The question addressed is which of 14 mercury-doped crystals reaches a substitution energy of 1.76 eV, within 0.30 eV. The substitution energy is obtained candidate by candidate from PBE calculations in Quantum ESPRESSO.

The distance to the site's neighbours of each candidate is known from earlier calculations and is listed below.

```
candidate   crystal structure                                                                defect  mean distance to neighbours (Å)
MgCd2S3                P6_3mc                                            Hg-doped, cell of 36 atoms                            2.581
TiGaCu6                P4/mmm                                            Hg-doped, cell of 32 atoms                            2.702
YAgO2                P6_3/mmc  Hg-doped, +1.2% biaxial strain in the (0001) plane, cell of 32 atoms                            2.270
ScInO3                    R32                                            Hg-doped, cell of 40 atoms                            2.354
Ti3Ir                   Pm-3n                                            Hg-doped, cell of 32 atoms                            2.893
Al2PN                    P3m1                                            Hg-doped, cell of 36 atoms                            2.479
Al5Ga2InN8              P-42m                                            Hg-doped, cell of 32 atoms                            2.216
Al2GaN3                Cmc2_1                                            Hg-doped, cell of 24 atoms                            2.213
AlGaIn2O6                  R3                                            Hg-doped, cell of 40 atoms                            2.286
ScAlCl6                   R-3                                            Hg-doped, cell of 32 atoms                            2.626
Cu3AgO2                  R-3m                                            Hg-doped, cell of 24 atoms                            2.689
NaBiO3                    R-3                                            Hg-doped, cell of 30 atoms                            2.458
LaIn5Ir                P4/mmm                                            Hg-doped, cell of 28 atoms                            3.343
Al4AsP3                  Amm2                                            Hg-doped, cell of 32 atoms                            2.576
```

Since earlier results for mercury-doped crystals show a lower substitution energy mostly where the distance to the site's neighbours is larger, the candidates are chosen with this in view.

The first candidate is Hg-doped AlGaIn2O6, with a calculated substitution energy of 8.52 eV. This is too high, so a crystal with a larger distance to the site's neighbours is taken next. The choice is Hg-doped Ti3Ir, with a distance to the site's neighbours of 2.893 Å, and it gives 1.66 eV. This crystal therefore meets the target of 1.76 eV, and the search concludes after two runs.